Which of 12 crystals that contain lithium has a formation energy of −1.2525 eV/atom, within 0.0800 eV/atom? To find out, the formation energy is calculated for one candidate at a time with PBEsol in VASP. Each candidate's mean nearest-neighbour distance is available from earlier calculations, and the table that follows sets these values side by side.

| candidate | structure | mean nearest-neighbour distance (Å) |
|---|---|---|
| Cs4NaLiGa2Cl12 | R3m | 2.6418 |
| Li3Al2Bi2 | C2/m | 2.8064 |
| LiMgPO4 | Pnma | 1.6964 |
| LiBiO3 | R-3 | 2.0981 |
| Li2VBiS6 | R-3 | 2.3612 |
| NaLiCdSiO4 | Pmm2 | 1.9365 |
| NaLiZn3Te4 | P-43m | 2.6770 |
| LiCo2AgO4 | C2/m | 1.9954 |
| Li3AlN2 | I4_1/amd | 1.8845 |
| LiAl2AgO4 | P-6m2 | 1.8774 |
| LiBi | CsCl type | 3.0864 |
| Li4Mn4As3P | Amm2 | 2.4336 |

Since earlier results for crystals that contain lithium show that a larger mean nearest-neighbour distance mostly goes with a higher formation energy, the mean nearest-neighbour distance of each candidate serves as a guide in choosing which one to try.

The search begins with LiAl2AgO4, which yields −2.3353 eV/atom.

The result falls short of the target. We therefore choose Li4Mn4As3P, with its larger mean nearest-neighbour distance of 2.4336 Å, and the calculation gives −0.5231 eV/atom.

If the last two results are joined by a straight line, the target falls at a mean nearest-neighbour distance of about 2.2097 Å. The nearest candidate still available is LiBiO3, at 2.0981 Å, with a result of −1.2795 eV/atom.

This is within the tolerance around the target of −1.2525 eV/atom, so the crystal sought has been found.